Exercise: setting the lattice parameter c of Al2SbAs (P4/mmm) by changing the pressure

Here the task is to tune the pressure until the lattice parameter c of Al2SbAs (P4/mmm) is 5.46 Å, within 0.01 Å. The runs are done with r2SCAN in VASP. The settings you can choose from are 0, 1, 2 and 4 GPa, and nothing in between can be run.

Starting at 0 GPa, we obtain 5.49 Å.

We move to 1 GPa, since the value so far is too high and pressure usually shortens the lattice parameters. This run gives 5.47 Å.

This lies within the tolerance of the target, so no further runs are needed.